The question addressed was at what strain along [001] under uniaxial stress the density of Fe3Co5 (Pmm2) would be 8.368 g/cm³, with a tolerance of 0.005 g/cm³. It was answered by a series of MACE-MPA-0 calculations in MACE 0.3.16. No settings other than -1.5, -0.75, 0, +0.75 and +1.5 % could be used for the runs.

The search began at -1.5 %, where the result was 8.379 g/cm³. The current value was too high, and because stretching a crystal usually lowers its density, the search turned to the side this implied. At 0 % the result was 8.331 g/cm³. With the target enclosed by the runs at -1.5 % and 0 %, the next calculation was carried out at -0.75 % and yielded 8.355 g/cm³. Although the settings -1.5 % and -0.75 % were neighbours whose results enclosed the target of 8.368 g/cm³, neither result fell within the tolerance. The nearest value, 8.379 g/cm³, came from -1.5 %. A linear estimate between the two put the target at about -1.16 %.